For GaAlP2 (P-4m2), we look for the biaxial strain in the (001) plane that brings the minimum direct gap to 1.43 eV, within 0.01 eV. The runs are done with WC in SIESTA. Runs can only be done at -2, -1, 0, +1 and +2 %. Nothing in between is available.

At 0 %, the first calculation yields 1.59 eV.
This is too high, and a single run does not show which way to go. A second run at +2 % gives 1.43 eV.
The target of 1.43 eV is met within the tolerance, and the search finishes after two runs.